## Search of crystals of space group P4/mmm for a set value of density

This section records a search among 11 crystals of space group P4/mmm for one with a density of 14.5 g/cm³, with a tolerance of 0.3 g/cm³. Candidates are calculated one after another with MACE-MPA-0 using MACE. For every candidate, the mean atomic mass is known in advance:

| candidate | mean atomic mass (u) |
|---|---|
| SrSi2PbO6 | 45 |
| ZrTiGe2O6 | 38 |
| Ti6AlInN2 | 46 |
| Ca2Ir2O5 | 61 |
| NbSb2O3 | 64 |
| Sc2AlCu | 45 |
| MnCo2Ni2CuPt2 | 93 |
| BaPdO2 | 69 |
| HfCrN2 | 65 |
| RbLaSi2O6 | 38 |
| CuW | 124 |

Earlier results for crystals of space group P4/mmm show that those with a higher mean atomic mass mostly have a higher density. This trend, which holds for crystals of space group P4/mmm, guides the choice of candidates.

1. Beginning with HfCrN2, the result is 10.3 g/cm³.
2. The result is below the target, which points to a crystal with a higher mean atomic mass. MnCo2Ni2CuPt2, whose mean atomic mass is 93 u, gives 12.1 g/cm³.
3. That falls short, so the next candidate is CuW, with a higher mean atomic mass of 124 u. The calculation gives 14.7 g/cm³.

This crystal matches the target within the tolerance and is the one sought.